### Search over the biaxial strain in the (001) plane for a target strain normal to the plane of Pt2Si (I4/mmm)

Using PBEsol in VASP, we searched for the biaxial strain in the (001) plane at which the strain normal to the plane of Pt2Si (I4/mmm) came to −1.510 %, within 0.500 %. Because runs were possible at -3, -1.5, +1.5 and +3 % only, the search was restricted to this set of settings.

The first run, at +3 %, gave −6.063 %.

At this point the value was too low. From physics, a crystal that is stretched in a plane usually gets thinner across it. Following this, +1.5 % was run next and gave −1.795 %. This met the target of −1.510 % within the tolerance, so the search was complete.